TaZn2 (Cmmm): setting the uniaxial stress by strain along [001] under uniaxial stress

Goal: find the strain along [001] under uniaxial stress at which TaZn2 (Cmmm) has a uniaxial stress of −0.8 GPa within 0.2 GPa, using PBEsol calculations in VASP. At settings other than -1.6, -0.8, +0.8 and +1.6 %, no runs can be done.

First run: +1.6 %, giving 2.0 GPa.

So far the result is too high. Because more stretching needs more tensile stress, the search turns to −0.8 %. The run there gives −0.9 GPa.

The target of −0.8 GPa is met within the tolerance, and the search is complete after two runs.

Exactly −0.8 GPa would correspond, by interpolation, to about −0.717 %.